Finding the biaxial strain in the (0001) plane that gives ZrHfN2 (P-6m2) a chosen mean nearest-neighbour distance

In this example, the question is at which biaxial strain in the (0001) plane the mean nearest-neighbour distance of ZrHfN2 (P-6m2) reaches 2.2426 Å, within 0.0020 Å. To answer it, we run calculations with PBEsol in SIESTA. For this question, the allowed settings are -3, -2, -1 and 0 %. A run at any other setting is not possible.

Starting at 0 %, the result is 2.2637 Å. So far the value is too high. Since stretching a crystal usually moves its atoms apart, the next setting should lie on the side this points to, so we try −2 %. It gives 2.2421 Å. That is within the tolerance of the target, so the search is finished.